We look for the biaxial strain in the (001) plane that brings the density of Mg3AsP (Pmm2) to 2.55 g/cm³, within 0.01 g/cm³, using PBE+D3 calculations in SIESTA. Only the settings 0, +1, +2 and +3 % are available for calculation.

The search opens at +2 % with a result of 2.52 g/cm³.

So far the result is too low, and physics points the way: stretching a crystal usually lowers its density. The search therefore tries 0 % and obtains 2.59 g/cm³.

A linear estimate places the target around +1.1 %. We take the nearest setting, +1 %, and obtain 2.56 g/cm³.

That is within the tolerance, so the search stops here.